At which shear strain between [11-20] and [1-100] does the mean nearest-neighbour distance of TiNbS4 (P-6m2) reach 2.443 Å, within 0.001 Å? Calculations with PBE+D3(BJ) in the unnamed plane-wave code answer this. Runs are available only at 0, +1.12, +2.25 and +3.38 %.

The first run, at 0 %, gives 2.447 Å. With the extreme setting, the first result was too high. The search therefore continued on the one remaining side with +1.12 %, which gave 2.443 Å. This is within the tolerance. The search ends after two runs.